For MnS (NiAs type), the pressure is varied until the maximum atomic spin moment reaches 2.68 μB, within 0.05 μB. Each value comes from PBE in GPAW 26.7.0. Before these calculations, all structures had been relaxed with PBEsol. Settings available for runs: 0, 2.5, 5, 7.5 and 10 GPa. Intermediate values are not covered.

The search begins at 10 GPa, with a result of 2.19 μB. Since the first run already sat at the end of the range and fell short of the target, only settings on one side are left. Next is 5 GPa: 2.44 μB. The last two runs, joined by a straight line, point to about 0.2 GPa. The closest setting we can use is 0 GPa, giving 3.10 μB. A straight line through the last two runs reaches the target at about 3.2 GPa. The nearest available setting is 2.5 GPa, which gives 2.67 μB. This matches the target of 2.68 μB within tolerance. The search stops after four runs.